Which of 14 crystals of four elements has a longitudinal speed of sound of 6.944 km/s, within 0.200 km/s? We calculate the longitudinal speed of sound with MACE-MPA-0 in MACE 0.3.16, one candidate at a time. Earlier calculations give the mean nearest-neighbour distance of each candidate, listed in the table below.

```
candidate            mean nearest-neighbour distance (Å)
Y3Al3NiPd2 (P-6)                                  2.7601
Nb3SnPb2O9 (P4/mmm)                               2.2072
Li2ZrNiO4 (C2/m)                                  2.0834
SrGaGeH (P3m1)                                    2.1370
CaLaTi2O6 (Fm-3m)                                 2.1252
InBiSbAs (R3m)                                    2.9840
Ba2AlSbO6 (P4/mmm)                                2.1579
CoNi5Pd2Si8 (Pm)                                  2.2997
Cd2Hg3Te3Se2 (Cm)                                 2.7620
Ca2ZnCdO4 (P-42m)                                 2.1251
Nb2V2CN3 (Imm2)                                   2.1237
ZrHfTi2N4 (Cmme)                                  2.1743
Ti2TaNbO8 (Immm)                                  2.0113
Ti4Pt4Si3Ge (P-43m)                               2.5529
```

Earlier results for crystals of four elements show that those with a larger mean nearest-neighbour distance mostly have a lower longitudinal speed of sound. We use this to guide the choice.

We start with InBiSbAs. Its longitudinal speed of sound is 2.779 km/s. Too low. Next is Nb3SnPb2O9, whose mean nearest-neighbour distance is smaller, at 2.2072 Å. Its result is 5.728 km/s. That is too low, so the next candidate should have a smaller mean nearest-neighbour distance: Ti2TaNbO8, with 2.0113 Å. It gives 7.071 km/s. This lies within the tolerance of the target, so we have found our crystal.